Crystals of space group R-3m: screening for a given Young's modulus

Goal: find which of 11 crystals of space group R-3m comes to a Young's modulus of 131 GPa, within 20 GPa. I ran PET-OMAD-S in UPET, one candidate after another.

Earlier calculations already give the mean nearest-neighbour distance for all candidates. Here they are:

```
candidate,mean nearest-neighbour distance (Å)
Sr2CdHg4Sn,3.1437
LiYSe2,2.8023
Cd4TeS3,2.7383
TiV2B6,1.9147
PdIrO2,2.0105
MoSiN2,1.9969
Sr2InTlCd4,3.2019
LiRhO2,2.0789
Mg4AlSb,2.8041
K4CdBi2,3.2418
Mg4TlSb,2.8466
```

I chose the next candidate using a trend from earlier results for crystals of space group R-3m: where the mean nearest-neighbour distance is larger, the Young's modulus is mostly lower.

For MoSiN2, the first one I calculated, the Young's modulus is 550 GPa.

Too high. I moved to Sr2CdHg4Sn, whose mean nearest-neighbour distance is larger at 3.1437 Å, and got 26 GPa.

By a straight line through the two latest results, the target lies near a mean nearest-neighbour distance of 2.9139 Å. So next is Mg4TlSb, at 2.8466 Å: 64 GPa.

Since the result is below the target, I picked Cd4TeS3, with a smaller mean nearest-neighbour distance of 2.7383 Å. Its result is 78 GPa.

Too low. I moved to LiRhO2, whose mean nearest-neighbour distance is smaller at 2.0789 Å, and got 128 GPa.

That is close enough to 131 GPa, so the search ends with this crystal.